**Finding the strain along [0001] under uniaxial stress that gives Mg3AlGaO6 (R3m) a chosen volume per atom**

The aim here is to find the strain along [0001] under uniaxial stress at which the volume per atom of Mg3AlGaO6 (R3m) comes to 11.23 Å³, within 0.01 Å³. Each step is a PBE calculation run in the unnamed plane-wave code. Since calculations could be done at 0, +0.5, +1 and +1.5 % only, the question must be answered among these values.

A first calculation at 0 % yields 11.17 Å³. The value so far is too low. Since stretching a crystal usually gives it more volume, the next setting to try is +1 %, which gives 11.23 Å³. The result is therefore acceptable and no further runs are needed.